**Pt2Si (I4/mmm): the biaxial strain in the (110) plane needed for a wanted mean nearest-neighbour distance**

I search for the biaxial strain in the (110) plane that brings the mean nearest-neighbour distance of Pt2Si (I4/mmm) to 2.501 Å ± 0.002 Å, calculating with PBE in the unnamed code. Available settings: 0, +0.8, +1.6 and +2.4 %. Calculations at other settings are not possible.

At 0 %, the result is 2.491 Å. My current result is too low, and stretching a crystal usually moves its atoms apart. I therefore chose +1.6 % and obtained 2.511 Å. A straight line through the last two runs reaches the target at about +0.80 %. The nearest available setting is +0.8 %, which gives 2.501 Å. This meets the target within the tolerance, which ends the search after three runs.